## A crystal of the required maximum zone-centre phonon frequency without LO shift among crystals that contain tantalum

Out of 13 crystals that contain tantalum, the aim was to find one with a maximum zone-centre phonon frequency without LO shift of 264.8 cm⁻¹, allowing 20.0 cm⁻¹. Candidates were calculated one after another with SevenNet-0 in SevenNet 0.13.0.

Each candidate's mean nearest-neighbour distance had been calculated earlier. The values were as follows.

```
candidate          structure  mean nearest-neighbour distance (Å)
TaAl5CuMo             P4/mmm                               2.7150
TaW6                    C2/m                               2.7285
BaTaSbO6                P312                               2.0974
MgTaO3      cubic perovskite                               2.1681
ZrTaSi4                 Amm2                               2.5658
ScTaGa2As2              F222                               2.7165
ScTaC2                  R-3m                               2.2662
Ta2W                    Fmmm                               2.8073
TaV2MoO8                Cmmm                               1.9878
Ti2TaSiC2              P-6m2                               2.2322
TaNbN                 P4/nmm                               2.2640
TaAlCoNi                P4mm                               2.4985
ScTa2AlO8               Imm2                               1.9669
```

Earlier data on crystals that contain tantalum showed a larger mean nearest-neighbour distance mostly paired with a lower maximum zone-centre phonon frequency without LO shift. The next candidate was chosen with this in mind.

The first candidate was TaW6, whose maximum zone-centre phonon frequency without LO shift came out as 157.7 cm⁻¹. Since the value was below the target, the search moved to a smaller mean nearest-neighbour distance with TaAlCoNi, at 2.4985 Å, which gave 280.1 cm⁻¹. With the value inside the tolerance around the target of 264.8 cm⁻¹, this crystal was the answer, found after two runs.